WMo3Se8 (Pmm2): the biaxial strain in the (010) plane needed for a target strain normal to the plane

This search finds the biaxial strain in the (010) plane that gives WMo3Se8 (Pmm2) a strain normal to the plane of -0.278 %, within 0.060 %. Each run is a PBE+D3(BJ) calculation in GPAW. Calculations are available only at -1.5, -0.75, +0.75 and +1.5 %.

The search starts at +1.5 %, which gives -0.586 %. It is known that a crystal that is stretched in a plane usually gets thinner across it. The value so far is too low, so the search continues with -0.75 %, which yields 0.310 %. A straight line through the last two runs reaches the target at about +0.73 %. The nearest available setting, +0.75 %, gives -0.296 %. The value falls within the tolerance, and no further runs are needed.

The runs, in the order performed, are as follows.

| strain (%) | normal strain (%) |
|---|---|
| 1.5 | -0.586 |
| -0.75 | 0.310 |
| 0.75 | -0.296 |